At which volume per atom does the pressure of SrTe (rock salt) reach 4.4 GPa, within 0.3 GPa? We answer this with BLYP calculations in the unnamed code. Runs can be performed at 33.855, 35.402, 39.119, 39.65 and 39.917 Å³, but not at any intermediate setting.

The first calculation, at 33.855 Å³, yields 6.9 GPa. The value we have is too high, and a smaller volume means a higher pressure. This places the next run at 39.119 Å³, which returns 0.6 GPa. A straight line through the last two runs reaches the target at about 35.94 Å³. The nearest available setting, 35.402 Å³, gives 4.5 GPa. This lies within the tolerance, which completes the search.